The bulk modulus of crystals that contain mercury and the search for a set value

We have 8 crystals that contain mercury. We want one whose bulk modulus is 55 GPa, give or take 1 GPa. The bulk modulus comes from MACE-MPA-0 calculations in MACE, one crystal after another.

Here is the mean nearest-neighbour distance for each candidate, taken from earlier calculations.

```
candidate             mean nearest-neighbour distance (Å)
Cu4Hg2GeSnSe8 (Amm2)                                2.484
Mg2Hg2SeS3 (R3m)                                    2.521
CaCdHg6S8 (P-42m)                                   2.602
LiHgO (P4/mmm)                                      2.176
InAgHg2Se4 (Cm)                                     2.651
MnHgS2 (Cm)                                         2.464
MgHgS2 (R3m)                                        2.502
Be3HgTe2S2 (R3m)                                    2.336
```

We use a trend from earlier results. In crystals that contain mercury, the bulk modulus is mostly lower when the mean nearest-neighbour distance is larger. The first candidate is MgHgS2. Its bulk modulus comes out at 53 GPa. This is too low. So the next crystal should have a smaller mean nearest-neighbour distance. We take MnHgS2, with mean nearest-neighbour distance 2.464 Å. It gives 47 GPa. MnHgS2 breaks the rule of thumb. Its result moved away from the target. Clearly mean nearest-neighbour distance is not the only factor. We go on. Since the result is too low, we choose a crystal with a smaller mean nearest-neighbour distance. This is Be3HgTe2S2, at 2.336 Å. Its result is 55 GPa. That matches the target. The search stops here.